Among 8 crystals that contain yttrium, which has a band gap of 4.9 eV, within 0.1 eV? To find out, we calculated the band gap of one candidate at a time with r2SCAN in the unnamed code.

The table below gives the volume per atom for each candidate, as obtained in earlier calculations.

| candidate | volume per atom (Å³) |
|---|---|
| YScO3 (Pmn2_1) | 11.656 |
| YGaO3 (R-3c) | 10.955 |
| YSc4AlN6 (C2/m) | 11.497 |
| Y5ScAs3Te3 (Cm) | 26.356 |
| YVO4 (I4_1/a) | 11.800 |
| Y5In3O12 (P1) | 13.325 |
| Y2ScCu3O6 (C2/m) | 14.405 |
| YTiSn (P4/nmm) | 24.106 |

In earlier results for crystals that contain yttrium, the volume per atom and the band gap mostly move in opposite directions, so that a larger volume per atom goes with a smaller band gap. We use this to pick candidates. The search begins with YVO4. Its band gap is 3.2 eV. The value lies below the target. A crystal with a smaller volume per atom is therefore next: YGaO3, whose volume per atom is 10.955 Å³. It gives 4.9 eV. The search is complete: this is the crystal being looked for.